The question addressed here was at which biaxial strain in its plane the maximum zone-centre phonon frequency without LO shift of HfTeS (single layer) would equal 266.33 cm⁻¹ to within 0.80 cm⁻¹. It was answered with PET-MAD-S 1.6 calculations in UPET 0.3.1. The grid of settings comprised 0, +0.5, +1 and +2 % only.

The search began at 0 %, where the value was 281.77 cm⁻¹. The starting run was made at the end of the available range, and its value was too high. Only settings on one side were left, and +0.5 % was tried next. It gave 277.66 cm⁻¹. A linear estimate from the last two runs placed the target near +1.88 %, so the next run was made at +2 %, the closest available setting. It gave 266.19 cm⁻¹. This agreed with the target of 266.33 cm⁻¹ within the tolerance, and no more runs were needed after three runs.